There are 13 crystals that contain lead to choose from. We want one with a minimum direct gap of 2.35 eV, give or take 0.06 eV. Each candidate is calculated in turn with MS2 in VASP.

The formation energy of every candidate is already known from earlier calculations. Here they are.

| candidate | formation energy (eV/atom) |
|---|---|
| CdPbSe2 (P-4m2) | -0.3818 |
| HgPb5Te3S3 (P3m1) | -0.1731 |
| HfPbO3 (P4mm) | -2.7045 |
| BaSn2PbO6 (P4/mmm) | -2.0207 |
| Sr2TiPbO6 (Amm2) | -2.5405 |
| Hf2SiPbO8 (P2) | -2.7039 |
| SnPbO3 (P4mm) | -1.5978 |
| NbPb2BiO6 (Pmm2) | -1.6813 |
| PbTiO3 (P4mm) | -2.4836 |
| ScNbPb2O6 (Pmm2) | -2.3802 |
| Sr2HfPbO6 (C2/m) | -2.7321 |
| CaZr2PbO6 (I-42m) | -3.0347 |
| PbTiO3 (cubic perovskite) | -2.4783 |

For crystals that contain lead, earlier results point one way. When the formation energy is higher, the minimum direct gap is mostly smaller. That helps decide which candidate to try.

PbTiO3 (cubic perovskite) comes first. It gives 1.87 eV. That falls short. Next is CaZr2PbO6, whose formation energy is lower at -3.0347 eV/atom. The calculation yields 3.39 eV. A linear estimate puts the ideal formation energy at about -2.6540 eV/atom. Among those left, Hf2SiPbO8 is nearest with -2.7039 eV/atom. It gives 2.39 eV. This is the crystal the search was looking for.